Which of the crystals of space group R3m has the wanted mean nearest-neighbour distance?

The search covers 9 crystals of space group R3m, looking for a mean nearest-neighbour distance of 2.7635 Å within 0.0200 Å. I calculated the mean nearest-neighbour distance for one candidate at a time, with r2SCAN in GPAW. The table below gives the mean atomic mass of each candidate, which was known in advance.

```
candidate	mean atomic mass (u)
AlGaSbAs	73
HfWMoC2	96
Si3C	24
ZnCd3Te3S	102
KNO3	20
TiRuCN	44
ZnCdTeSe	96
TiCrSiC	35
SiPb3	162
```

A helpful pattern from earlier work on crystals of space group R3m is that those with a higher mean atomic mass mostly have a larger mean nearest-neighbour distance. We can use that to decide which candidate to try.

The first candidate is ZnCd3Te3S, and its mean nearest-neighbour distance comes out at 2.5671 Å. The value is too low. Going to a higher mean atomic mass leads to SiPb3 at 162 u, which gives 2.7638 Å. This crystal is the answer, since its result is within the tolerance of the target.